Target: mean nearest-neighbour distance of InAs (zinc blende) at 2.661 Å ± 0.002 Å. Variable: thickness of a film with (110) faces. Method PBE, program unnamed. Runs are available only at 4.4, 8.8, 13.1 and 17.5 Å.

Start at 4.4 Å. Result: 2.622 Å. Result of the first run is below the target. That run already sat at the limit of the range, so the search can only move one way. 13.1 Å gives 2.661 Å. This is within the tolerance around the target of 2.661 Å, so the search ends here after two runs.